## Adjusting biaxial strain in the (0001) plane to reach a set maximum zone-centre phonon frequency without LO shift for MgZnO2 (P3m1)

Aim: find the biaxial strain in the (0001) plane at which MgZnO2 (P3m1) has a maximum zone-centre phonon frequency without LO shift of 512.6 cm⁻¹, within 1.0 cm⁻¹. Calculations with PBEsol in VASP. Available settings for the runs: 0, +1, +2 and +3 %. No other values can be run.

At 0 % the first run gives 535.5 cm⁻¹. The starting setting was the end of the available range, and its value was too high. The search can move in one direction only. Next: +1 %, giving 525.9 cm⁻¹. A linear estimate gives about +2.4 %. Run at +2 %, nearest possible: 518.3 cm⁻¹. The last two runs, joined by a straight line, put the target near +2.7 %. At +3 %, the nearest setting, the result is 512.5 cm⁻¹. That meets the target 512.6 cm⁻¹ within tolerance. Search stopped after four runs.